At which biaxial strain in the (001) plane does the band gap of AlF3 (ReO3 type) come to 8.841 eV, within 0.020 eV? This question is addressed by r2SCAN calculations performed with VASP 6.6.1. Runs are available exclusively at -3, -2, -1 and 0 %, and no intermediate settings were examined.

The first calculation, at 0 %, gives 8.671 eV. Because the first run, performed at the limiting setting, fell short of the target, the search is confined to one side, and -2 % is evaluated next, yielding 8.877 eV. Since the target falls between the values obtained at -2 % and 0 %, an intermediate setting, -1 %, is chosen next. It gives 8.778 eV. The search terminates without success. The settings -2 % and -1 %, which are neighbours in the available range, bracket 8.841 eV without either meeting the tolerance. Of these, -2 % comes closest, with 8.877 eV, and linear interpolation suggests approximately -1.6 %.